Goal: find which of 10 crystals of space group I4/mmm has a Fermi velocity of 4.0 ×10⁵ m/s, within 0.2 ×10⁵ m/s. We calculate the Fermi velocity one candidate at a time with PBEsol in VASP 6.6.1. The volumes per atom of the candidates come from earlier calculations and are listed below.

| candidate | volume per atom (Å³) |
|---|---|
| Fe2NiPt | 12.1 |
| AgSn2 | 22.9 |
| PdPt2 | 14.8 |
| TaNiGe2 | 14.5 |
| Ta2AlRu | 15.8 |
| La | 33.9 |
| HfAl2 | 17.5 |
| Co2Ag | 12.6 |
| Pt | 15.2 |
| CrNi3 | 10.5 |

For crystals of space group I4/mmm, earlier results link a larger volume per atom to a higher Fermi velocity in most cases. That guides which candidate comes next.

We begin the search at TaNiGe2, which yields 2.8 ×10⁵ m/s.

Too low. We pick HfAl2 with a larger volume per atom of 17.5 Å³ and obtain 5.7 ×10⁵ m/s.

A straight line through the last two results puts the target at a volume per atom of about 15.7 Å³. Of the candidates left, Ta2AlRu comes nearest (15.8 Å³) and gives 4.1 ×10⁵ m/s.

This is the crystal we want, and the search ends.